This section locates, by PBEsol calculations in Quantum ESPRESSO, the biaxial strain in the (100) plane for which the band gap of Si3Ge3N8 (Cc) equals 3.408 eV within 0.004 eV. Calculations are available only at -1.5, -1, -0.5 and 0 %.

The calculation at 0 %, the starting point, gives 3.342 eV.

Because the first run, at the end of the range, produced a value below the target, the search continued on the only side left. The run at -1 % gave 3.408 eV. The target of 3.408 eV is thus met within the tolerance, and the search stops here.